## Searching among crystals that contain zirconium for a chosen elastic constant C13

The aim is to find which of 9 crystals that contain zirconium has an elastic constant C13 of 187.7 GPa, within 4.0 GPa. The elastic constant C13 is calculated for one candidate at a time, with PET-OMat-S in UPET.

For each candidate, the formation energy is available from earlier calculations. The table that follows gives these values.

| candidate | structure | formation energy (eV/atom) |
|---|---|---|
| Zr4HfN5 | R-3m | −1.818 |
| ZrHf4C5 | I4/mmm | −0.986 |
| Zr2FeAu3 | R-3m | −0.159 |
| ZrMo2N3 | P6_322 | −0.788 |
| ZrSi3Ge2N8 | R-3m | −0.609 |
| ZrSiC2 | R3m | 0.032 |
| Zr3Mo2N5 | R-3m | −1.167 |
| Zr2Hf2CN3 | R-3m | −1.622 |
| ZrMoN2 | R-3m | −1.004 |

Earlier results for crystals that contain zirconium show that those with a higher formation energy mostly have a lower elastic constant C13. This guides the choice of candidates.

ZrSiC2 is calculated first. The result is 89.8 GPa.

Since the result is too low, Zr3Mo2N5 is chosen next for its lower formation energy of −1.167 eV/atom. It yields 189.2 GPa.

This crystal is therefore the one that was sought.